**Search for a target minimum direct gap among crystals that contain lithium**

The search looks among 13 crystals that contain lithium for one with a minimum direct gap of 3.00 eV, within 0.30 eV. Candidates are calculated one by one with PBE in FLEUR MaX-R8.1. All calculations use crystal structures relaxed previously with LDA.

Known values of the mean atomic mass for all candidates are given below.

| candidate | mean atomic mass (u) |
|---|---|
| LiNbO3 (R-3c) | 30 |
| LiBiF4 (R-3m) | 49 |
| Li6MgCl8 (Fm-3m) | 23 |
| LiF (wurtzite) | 13 |
| Sr2LiLaTi4O12 (I4/mmm) | 35 |
| Na3LiS4 (P-3m1) | 26 |
| Rb2LiBiCl6 (P4/mmm) | 60 |
| Li2O (Pn-3m) | 10 |
| SrLi2GeS4 (I-42m) | 38 |
| Li2MoSnO6 (R-3) | 32 |
| Li2BiCl5 (I4/m) | 50 |
| NaLi2As (Heusler) | 28 |
| LiF (rock salt) | 13 |

Earlier data on crystals that contain lithium show that the minimum direct gap is mostly smaller where the mean atomic mass is higher. This holds for crystals that contain lithium and directs the search.

The search starts with Sr2LiLaTi4O12, which gives 2.01 eV. Too low, so the search moves to a lower mean atomic mass. LiNbO3, with 30 u, gives 2.76 eV. This crystal meets the target of 3.00 eV, so the search stops here.